Using PBE in Quantum ESPRESSO 7.5, we search for the biaxial strain in the (100) plane at which WMo (Cmmm) has a density of 15.10 g/cm³, to within 0.03 g/cm³. Calculations are available only at -3, -2, -1 and 0 %.

Starting at 0 %, we obtain 14.54 g/cm³.

It is known that stretching a crystal usually lowers its density. As the result was too low, the search moved to -2 % and obtained 14.92 g/cm³.

The linear estimate from the last two runs places the target near -2.9 %. We run at -3 %, the closest available setting, and obtain 15.09 g/cm³.

This result lies within the tolerance, which ends the search after three runs.